We have 13 films that contain oxygen. We want one whose ionisation energy is 5.0 eV, give or take 0.2 eV. The ionisation energy comes from HSE06 calculations in VASP, one crystal after another. Geometry: relaxed with PBEsol before the calculations shown here. We already know the band gap of every candidate from earlier calculations. Here they are.

```
candidate          crystal structure                     film  band gap (eV)
TiGeO4(001)                   P2_1/c                    4.9 Å           4.21
ZrGeO4(100)                    I-4m2                    5.7 Å           4.31
LiNbO3(11-20)                    R3c                   10.3 Å           4.49
Sc2InCu3O6(11-20)                  –  10 Å, In at the surface           2.04
NaTaO3(001)                     Pnma                   10.9 Å           4.41
AlIn2Cu3O6(100)                    –   14 Å, O at the surface           1.27
YVO4(110)                   I4_1/amd                    5.0 Å           4.70
Mg2ZnCdO4(11-20)                P3m1                    8.3 Å           3.06
TeO2(001)                   P4_32_12                    7.4 Å           4.63
Ta2O5(001)                      C2/c                    8.0 Å           4.38
SrCeO3(11-20)                   P3m1                    3.8 Å           3.82
SiGeO4(110)                   I4_1md                    4.3 Å           5.01
MgGeO3(100)                     C2/m                    6.2 Å           5.39
```

In films that contain oxygen, band gap and ionisation energy mostly rise together: a larger band gap goes with a higher ionisation energy. Earlier results show this, and we use it here.

For SrCeO3(11-20), the first candidate, the ionisation energy is 5.3 eV.

This is too high. So the next crystal should have a smaller band gap. We take Mg2ZnCdO4(11-20), with band gap 3.06 eV. It gives 6.6 eV.

For Mg2ZnCdO4(11-20), the value moved the wrong way. The band gap alone does not decide the result. We continue. Since the result is too high, we choose a crystal with a smaller band gap. This is Sc2InCu3O6(11-20), at 2.04 eV. Its result is 5.0 eV.

This crystal meets the target of 5.0 eV. The search ends after three runs.